The task is to find, among 11 crystals that contain aluminium, one with a band gap within 0.1 eV of 1.8 eV. Each candidate requires a separate LDA calculation in CP2K 2026.2. Before the calculations reported here, each structure was relaxed using PBEsol. The mean atomic mass of each candidate is already known and is listed below.

| candidate | mean atomic mass (u) |
|---|---|
| InAlN2 (I-42d) | 42 |
| AlGa2BN4 (P3m1) | 29 |
| AlGa3O6 (R32) | 33 |
| Al2InN3 (Cm) | 35 |
| AlGa2In3N6 (P3m1) | 50 |
| AlBiO3 (R3c) | 57 |
| Al4GaAs5 (R3m) | 55 |
| Al5GaN6 (P3m1) | 24 |
| Sc4AlInN6 (C2/m) | 34 |
| Al4AsP3 (R3m) | 34 |
| Sc2Al2GaSb5 (Cm) | 82 |

Rule from earlier results, limited to crystals that contain aluminium: a higher mean atomic mass mostly goes with a smaller band gap. This rule guides the choice. Run 1: InAlN2, 1.5 eV. The value is below the target, which calls for a lower mean atomic mass. Al2InN3, at 35 u, gives 1.8 eV. The tolerance is met, and this crystal is the one looked for. The search took two runs.